Worked example: choosing from crystals that contain magnesium by minimum direct gap

Which of 12 crystals that contain magnesium has a minimum direct gap of 7.40 eV, to within 0.30 eV? The minimum direct gap is calculated with r2SCAN in Quantum ESPRESSO 7.5, one candidate at a time. All geometries were taken from earlier relaxations with PBEsol.

We start from the following table, which gives the known mean atomic mass of each candidate.

```
candidate                 mean atomic mass (u)
MgBeHgS3 (P3m1)                             55
La2MgTiO6 (P4/mmm)                          45
MgHgS2 (P3m1)                               72
Cs2MgH2F2 (I4/mmm)                          47
MgHfN2 (I4_1/amd)                           58
MgZnO2 (R3m)                                30
Na2MgF4 (I4/mmm)                            21
Mg2Zn3O5 (R3m)                              32
Na2Mg2CS (P4mm)                             23
KMgF3 (cubic perovskite)                    24
MgZn2O3 (P3m1)                              34
MgO2 (R-3m)                                 19
```

For crystals that contain magnesium, earlier results indicate that the minimum direct gap is mostly smaller where the mean atomic mass is higher. We let this steer the search.

The first candidate is KMgF3, whose minimum direct gap comes out at 8.58 eV. To bring the value down, we move to Mg2Zn3O5, whose mean atomic mass of 32 u is higher. Its result is 1.75 eV. The result is below the target. The next candidate should have a lower mean atomic mass, and MgZnO2, at 30 u, gives 2.22 eV. Taking the results so far together with the rule that has guided the search, the crystal we are looking for should have a mean atomic mass between 24 u and 30 u. None of the candidates not yet tried falls within that range, so the search ends here. The closest result was that of KMgF3, at 8.58 eV.